### The mean nearest-neighbour distance of TiO2 (I4_1/amd) as a function of biaxial strain in the (001) plane

Calculations with PBEsol in GPAW were used to determine the biaxial strain in the (001) plane for which TiO2 (I4_1/amd) reaches a mean nearest-neighbour distance of 1.9176 Å, within 0.0020 Å. The available runs are restricted to -1.2, 0, +1.2 and +2.4 %, and intermediate settings were not computed.

The first run, at 0 %, gives 1.9324 Å. Given that stretching a crystal usually moves its atoms apart, a value that is too high points toward -1.2 %, and the run there gave 1.9173 Å. With this the target of 1.9176 Å is met within the tolerance, and the search is complete.